### Tuning the minimum direct gap of ZnSiN2 (Pna2_1) through the shear strain between [010] and [001]

The minimum direct gap of ZnSiN2 (Pna2_1) is to be brought to 4.896 eV, within 0.009 eV, by choosing the shear strain between [010] and [001]. Calculations use HSE06@PBE in GPAW. Structure relaxation had been done separately with PBE. Only the settings 0, +2.25, +4.5 and +6.75 % are available for calculation.

At 0 %, the first run yields 4.975 eV. A value that is too high at the end of the range leaves only one direction open. This was the case for the first run. The next run used +2.25 %. The calculation gave 4.965 eV.

The last step went the right way but not far enough. The next run, further on at +4.5 %, gives 4.895 eV. This result matches the target of 4.896 eV within the tolerance. The search ends here, after three runs.

All runs described above are collected in the following table in chronological order.

| strain (%) | minimum direct gap (eV) |
|---|---|
| 0 | 4.975 |
| 2.25 | 4.965 |
| 4.5 | 4.895 |